Thickness of a film with (11-20) faces required for a target density of states near the Fermi level in TaP (WC type)

We want to find the thickness of a film with (11-20) faces that brings the density of states near the Fermi level of TaP (WC type) to 0.48 states/eV per atom, within 0.01 states/eV per atom. The density of states near the Fermi level is calculated with PBEsol, using GPAW 26.7.0. The available settings are limited to 6.6, 9.9, 13.1 and 16.4 Å, and no runs are possible between or beyond them.

We start at 16.4 Å, which gives 0.37 states/eV per atom. The starting setting sat at the edge of what is available, and the value it produced is too low. That leaves only settings on one side. Running 13.1 Å next gives 0.42 states/eV per atom. That step was in the right direction but too short. We go further, to 9.9 Å, which gives 0.48 states/eV per atom. That is within the accepted range of the target, so the search finishes here.